**Setting the volume per atom of RuO2 (rutile) by biaxial strain in the (001) plane**

The aim is to find the biaxial strain in the (001) plane at which RuO2 (rutile) has a volume per atom of 10.518 Å³ to within 0.020 Å³, using PET-OMat-S in UPET 0.3.1. We can carry out calculations at -2.25, -1.5, -0.75 and 0 %, and at no other settings.

A first calculation at 0 % yields 10.616 Å³. Stretching a crystal usually gives it more volume, as is well established. With the value too high, the search moves to -1.5 % and obtains 10.403 Å³. Linearly, the target should lie near -0.69 %. The closest setting available is -0.75 %, and it gives 10.510 Å³. That is within the tolerance of the target, so the search stops here.